For Co2SO (P-6m2) I look for the pressure that brings the minimum optical phonon frequency to 158 cm⁻¹, give or take 1 cm⁻¹, using PBEsol in VASP 6.6.1. Runs are possible at 0, 2.5, 5 and 10 GPa only, so I have to work with those points.

First run at 0 GPa: 154 cm⁻¹. My first run was at one end of the range of settings, and its value came out too low. That leaves only settings on one side, so I ran 5 GPa next. It gives 163 cm⁻¹. From a straight line through the last two runs the target should lie at about 2.2 GPa. At 2.5 GPa, the closest I can use, I get 158 cm⁻¹. This is close enough to 158 cm⁻¹, and the search ends.